The question is which of 8 crystals of space group P2/m has an effective hole mass of 0.298 mₑ to within 0.040 mₑ. The effective hole mass is obtained candidate by candidate from LDA calculations in FLEUR. The geometries were taken from an earlier relaxation with PBEsol, a method different from the one used here.

Earlier calculations provide the band gap for each of the candidates, which we collect in the table below.

```
candidate   band gap (eV)
Na4MgCdCl8          3.781
La4SeSO4            2.538
NaLaMg4As4          0.853
Y2AlInN4            1.429
NaLaMg4Sb4          0.535
Sc3AlInN5           0.876
NaLaMg4P4           0.915
NaLaMg4Bi4          0.499
```

To decide which candidate to try, we rely on earlier results for crystals of space group P2/m, in which those with a larger band gap mostly also have a larger effective hole mass. The first candidate is NaLaMg4Sb4, whose effective hole mass comes out at 0.249 mₑ. That is too low, so the next candidate should have a larger band gap: NaLaMg4As4, with 0.853 eV, which gives 0.269 mₑ. This crystal satisfies the target of 0.298 mₑ, which ends the search.